**Finding the biaxial strain in the (10-10) plane that gives In2Ag4BrCl5 (P3m1) the minimum direct gap we want**

Suppose we want the minimum direct gap of In2Ag4BrCl5 (P3m1) to be 1.38 eV, give or take 0.01 eV. What biaxial strain in the (10-10) plane is needed? Calculations with PBE, using GPAW, will tell us. Runs are possible at -1, 0, +1 and +2 %, and at no other settings in between or beyond these.

At 0 %, the first run comes out at 1.46 eV. Since the result is too high and one point tells us nothing about the direction, we add a run at +2 %. This gives 1.34 eV. Fitting a straight line to the last two runs puts the target at about +1.3 %. Running at the nearest available setting, +1 %, we obtain 1.40 eV. Neither +1 % nor +2 % gives a result within the tolerance, even though the target of 1.38 eV lies between them and they are adjacent settings. The closest result is 1.40 eV, from +1 %. If we join the two results with a straight line, the target is reached at about +1.3 %.